**Finding the biaxial strain in the (0001) plane at which MnZnO2 (P3m1) reaches a target mean nearest-neighbour distance**

At what biaxial strain in the (0001) plane is the mean nearest-neighbour distance of MnZnO2 (P3m1) 1.9946 Å, to within 0.0020 Å? We find out with PBEsol calculations in VASP. Runs are possible only at -3, -1.5, 0, +1.5 and +3 %.

Starting at -3 %, the calculation returns 1.9716 Å. The value so far is too low. Since stretching a crystal usually moves its atoms apart, the next run uses 0 %. It gives 1.9936 Å. The result is close enough to the target of 1.9946 Å. The search stops here.